At which strain along [010] under uniaxial stress does the maximum zone-centre phonon frequency without LO shift of HfO2 (Pca2_1) reach 752.64 cm⁻¹, within 1.00 cm⁻¹? We answer this with r2SCAN calculations in VASP 6.6.1. Keep in mind that runs exist for -3, -2, -1 and 0 % only.

The calculation at -3 % comes out at 776.96 cm⁻¹.

With -2 %, the next run gives 769.21 cm⁻¹. This is the only direction left, because the first run used the last setting at one end of the range and its value was too high.

From a straight line through the last two points, the target should lie near +0.1 %. The closest setting we can use is 0 %, and there the result is 752.73 cm⁻¹.

That is close enough to the target of 752.64 cm⁻¹, and we stop after three runs.